We look for a crystal among 13 crystals of three elements whose band gap is 7.7 eV, to within 0.2 eV. Each candidate is calculated in turn, using mBJ in VASP. All calculations start from structures that LDA had already relaxed. The following table gives the mean atomic mass of all candidates. These values were available before the search.

| candidate | structure | mean atomic mass (u) |
|---|---|---|
| LiNO3 | R-3c | 14 |
| LiGaO2 | R-3m | 27 |
| SiGeO4 | I4_1md | 27 |
| LiAlSe2 | R-3m | 48 |
| In3BN4 | Cm | 51 |
| NaScO2 | R-3m | 25 |
| Mg3Zn5O8 | Pm | 33 |
| TiSi2O6 | C222 | 22 |
| CsPbF3 | cubic perovskite | 79 |
| TiSi4C5 | R3m | 22 |
| TiHg2Se4 | I-4 | 109 |
| MgSiO3 | Pnma | 20 |
| AgNO3 | R-3c | 34 |

For crystals of three elements, earlier results link the mean atomic mass and the band gap. Where the mean atomic mass is higher, the band gap is mostly smaller. This guides the selection.

The search begins with TiHg2Se4, which gives a band gap of 1.0 eV. The target is higher than this result. A candidate with a lower mean atomic mass is therefore chosen. NaScO2, at 25 u, gives 5.6 eV. The value is below the target. The next candidate needs a lower mean atomic mass. MgSiO3 has 20 u and gives 7.7 eV. The tolerance is met by this crystal. The search took three runs in total.